Among 12 crystals of three elements, a crystal is sought whose effective hole mass lies within 0.05 mₑ of 1.61 mₑ. The effective hole mass is obtained candidate by candidate from r2SCAN+D3(BJ) calculations in GPAW 26.7.0. Structural relaxation had been carried out in advance with PBEsol, and the resulting geometries were used as given.

The band gap of each candidate is known from earlier calculations and is listed below.

| candidate | structure | band gap (eV) |
|---|---|---|
| Al2BiAs | P-4m2 | 0.59 |
| Na6BiP | P-6m2 | 0.37 |
| K4Br3Cl | Pm-3m | 5.29 |
| GaBP2 | P3m1 | 0.54 |
| BaSrCl4 | P4/mmm | 5.64 |
| CaBe2P2 | P-3m1 | 0.99 |
| CaBe2Sb2 | P-3m1 | 0.49 |
| Al2InSb3 | I-4m2 | 1.32 |
| Al4GaAs5 | Imm2 | 1.81 |
| InAlN2 | Pmc2_1 | 1.80 |
| ZnHgS2 | P3m1 | 0.93 |
| K4BrCl3 | Pm-3m | 5.65 |

Within crystals of three elements, earlier results suggest that the effective hole mass is mostly larger where the band gap is larger. The candidates are chosen with this in mind.

The search started from Na6BiP, for which the calculated effective hole mass is 0.20 mₑ. Since the value falls short of the target, the next candidate was chosen with a larger band gap. This is K4BrCl3, at 5.65 eV, and the result was 1.58 mₑ. As this agrees with the target of 1.61 mₑ, the crystal in question is the one sought, found after two runs.